At which biaxial strain in the (001) plane does the minimum direct gap of WMo3S8 (Pmm2) come to 2.03 eV, within 0.01 eV? We settle this by calculations with HSE06@PBE in GPAW. The crystal structures had been relaxed beforehand with PBE+D3(BJ). Calculations are available only at the following settings: 0, +0.8, +1.6 and +2.4 %.

Starting at 0 %, the result is 1.93 eV. The opening run was placed at the edge of the range of settings. Its result fell short of the target, which leaves only the settings on one side to explore. Moving to +1.6 % gives 2.00 eV. Drawing a straight line through the two most recent results, the target lies at roughly +2.29 %. At the nearest setting, +2.4 %, the result is 2.03 eV. Since this agrees with 2.03 eV within the tolerance, the search is complete after three runs.